Reaching a set strain normal to the plane in ScAl2GaN4 (P-42m) by adjusting the biaxial strain in the (001) plane

Which biaxial strain in the (001) plane brings the strain normal to the plane of ScAl2GaN4 (P-42m) to 1.8 %, give or take 0.2 %? The answer comes from PET-MAD-S 1.6 calculations in UPET 0.3.1. No values are stored for settings other than -1.6, -0.8, +0.8 and +1.6 %.

The search opens with a run at -0.8 %, which gives 0.9 %.

The value so far is too low. Since a crystal that is stretched in a plane usually gets thinner across it, the next run uses -1.6 %, which gives 1.7 %.

With the target of 1.8 % met within the tolerance, the search ends.